To find the pressure that brings the lattice parameter a of LaAl3Au (I4mm) to 4.30 Å (within 0.01 Å), I ran a series of PBEsol calculations with GPAW. You can't pick an arbitrary value here. Runs are possible only at 0, 1.5, 3 and 6 GPa.

I started at 0 GPa, which gives 4.34 Å. The value so far is too high. Since pressure usually shortens the lattice parameters, the next setting to try is 3 GPa, and that gives 4.30 Å. That is within the tolerance, so the search stops here.